Runs with MACE-MPA-0 in MACE determine at which biaxial strain in the (010) plane the in-plane stress of Co4NiPtRu2 (P2/m) equals 8.8 GPa, within 1.0 GPa. Our setup supports runs at -3, -1.5, +1.5 and +3 % only.

A first run at +1.5 % returns 5.9 GPa. The value so far is too low. Since more stretching needs more tensile stress, the search moves to +3 %, which gives 11.1 GPa. Both neighbouring settings, +1.5 % and +3 %, miss the tolerance, although their results lie on either side of the target of 8.8 GPa. Of the two, +3 % is closer, with 11.1 GPa. A linear estimate puts the target at about +2.3 %.